For NbW2MoSi8 (Cmmm), I'm looking for the biaxial strain in the (100) plane that gives an in-plane stress of -8.874 GPa ± 2.000 GPa, using r2SCAN in VASP 6.6.1. The settings we could run are -3, -1.5, +1.5 and +3 %. Nothing in between was computed.

The first calculation, at +3 %, gives 14.356 GPa. More stretching needs more tensile stress. Given that the value is too high, -1.5 % is the sensible next setting, and it gives -9.180 GPa. That is within the tolerance, so the search stops here. For exactly -8.874 GPa, interpolation between the runs gives roughly -1.44 %.